## SiGe3 (P-4m2): elastic constant C13 against biaxial strain in the (001) plane

SiGe3 (P-4m2): which biaxial strain in the (001) plane gives an elastic constant C13 of 58.21 GPa, to within 0.80 GPa? Calculations with PBEsol in Quantum ESPRESSO 7.5 should answer this. The available settings are -3, -1.5, 0, +1.5 and +3 %. No runs are possible between or beyond them.

First run at −1.5 %: 52.33 GPa. Since the value is too low and one run cannot show the trend, a run at −3 % follows. It gives 57.75 GPa. That meets the target of 58.21 GPa within tolerance. No further runs needed.